For MgGa2SiO6 (P-6m2), the aim is a density of 4.63 g/cm³ within 0.01 g/cm³, reached by varying the pressure. The runs use PBE in Quantum ESPRESSO. Calculations are available only at the settings 0, 1.5, 3 and 4.5 GPa.

The search begins at 0 GPa, where the result is 4.58 g/cm³.
The value obtained so far is too low. Since pressure raises the density, the next run uses 3 GPa, which gives 4.69 g/cm³.
Following a straight line through the two latest results leads to about 1.4 GPa. The nearest setting, 1.5 GPa, produces 4.64 g/cm³.
The result therefore matches the target of 4.63 g/cm³ within the tolerance, and no further runs are needed.